The question is which of 16 crystals that contain tin has a longitudinal speed of sound of 5.011 km/s, to within 0.100 km/s. The longitudinal speed of sound is calculated for one candidate at a time with SevenNet-0 in SevenNet 0.13.0.

Known values of mean atomic mass for all candidates:

```json
[
  {"candidate": "ZrSiGeSnO8", "structure": "I-4m2", "mean atomic mass (u)": 36.6},
  {"candidate": "Sn3N4", "structure": "P6_3/m", "mean atomic mass (u)": 58.9},
  {"candidate": "Si2Ge3Sn", "structure": "Imm2", "mean atomic mass (u)": 65.5},
  {"candidate": "ZrHfSnS6", "structure": "P3m1", "mean atomic mass (u)": 64.5},
  {"candidate": "Ti6AlSn", "structure": "P-3m1", "mean atomic mass (u)": 54.1},
  {"candidate": "TiSnPb2O6", "structure": "Pmm2", "mean atomic mass (u)": 67.7},
  {"candidate": "Si5Ge3Sn2", "structure": "Cm", "mean atomic mass (u)": 59.6},
  {"candidate": "SnCO4", "structure": "C2", "mean atomic mass (u)": 32.5},
  {"candidate": "BaHf2SnO6", "structure": "P4/mmm", "mean atomic mass (u)": 70.9},
  {"candidate": "MnSn3Te4", "structure": "Pm-3m", "mean atomic mass (u)": 115.2},
  {"candidate": "SnPb6Se7", "structure": "R-3", "mean atomic mass (u)": 136.8},
  {"candidate": "CaMg2Sn2S5", "structure": "I4/mmm", "mean atomic mass (u)": 48.6},
  {"candidate": "NiAgSn2", "structure": "P-3m1", "mean atomic mass (u)": 101.0},
  {"candidate": "Ca2IrSnO6", "structure": "P4/mmm", "mean atomic mass (u)": 48.7},
  {"candidate": "Na2ZnSnO4", "structure": "C2/m", "mean atomic mass (u)": 36.8},
  {"candidate": "Ge3SnPb3C", "structure": "Cm", "mean atomic mass (u)": 121.3}
]
```

For crystals that contain tin, earlier data show a lower longitudinal speed of sound mostly accompanying a higher mean atomic mass. That trend informs which candidate comes next.

A first run on Na2ZnSnO4 returns a longitudinal speed of sound of 5.761 km/s. Above target, hence a candidate with a higher mean atomic mass: Sn3N4, with 58.9 u, giving 5.001 km/s. This is the crystal we were looking for, so the search stops here.